### Finding the biaxial strain in the (0001) plane that gives Nb2C (CdI2 type) a chosen maximum zone-centre phonon frequency without LO shift

At which biaxial strain in the (0001) plane does the maximum zone-centre phonon frequency without LO shift of Nb2C (CdI2 type) come to 595.02 cm⁻¹, within 2.00 cm⁻¹? I used PBE calculations in CP2K to find out. The answer has to come from runs at 0, +0.8, +1.6 and +2.4 %, as I cannot run at any other setting.

At 0 %, the first run gives 605.38 cm⁻¹.

At the extreme setting used first, the result was too high. I therefore turned to the remaining side and ran +1.6 %, which gives 584.02 cm⁻¹.

The linear estimate from the last two runs is about +0.78 %. I used +0.8 %, the nearest setting available, and it gives 594.77 cm⁻¹.

With this result the search is finished, after three runs in total.